**Finding the pressure at which AgPN2 (I-42d) reaches a target minimum direct gap**

For AgPN2 (I-42d), the question was which pressure would bring the minimum direct gap to 3.183 eV, within 0.020 eV. Runs with r2SCAN in the unnamed plane-wave code were made to settle it. The available settings were 0, 4, 8, 12 and 16 GPa, and no calculations were made between or beyond them.

The search started with a run at 0 GPa, which gave 3.097 eV. With the first run at the end of the available range and its result too low, every remaining candidate lay on one side. We took 8 GPa next and obtained 3.272 eV. From the last two runs, a linear estimate put the target at about 3.9 GPa. The nearest setting we could use was 4 GPa. It gave 3.189 eV. With the result inside the tolerance around the target of 3.183 eV, the search finished after three runs.